At which pressure does Zn6B2C3O3 (Pmm2) attain a volume per atom of 11.178 Å³, within 0.080 Å³? PBE calculations in Quantum ESPRESSO 7.5 address this. Runs are available at 0, 3, 6, 9 and 12 GPa and at no intermediate values.

The first run, at 0 GPa, gives 11.844 Å³. Physical reasoning sets the next step: pressure lowers the volume per atom. As the value is too high, the search continues at 3 GPa and obtains 11.459 Å³. Linear estimation from the last two points suggests about 5.2 GPa, so 6 GPa is run next, yielding 11.151 Å³. This value is within the tolerance, and the search stops here after three runs.